For Lu2Ge2O5 (P-3m1), the pressure is sought at which the lattice parameter a comes to 3.3511 Å (within 0.0030 Å). Calculations with PBE in VASP 6.6.1 were used for this. Calculations can be carried out at 0, 2, 4 and 8 GPa only.

The initial run was done at 0 GPa and yields 3.4019 Å.

The value so far is too high. Since pressure usually shortens the lattice parameters, the next run uses 4 GPa, which gives 3.3731 Å.

From a straight line through the two most recent results, the target should be met near 7.1 GPa. The run was made at 8 GPa, the nearest possible setting, giving 3.3502 Å.

The target of 3.3511 Å is thus met within tolerance, and the search stops here.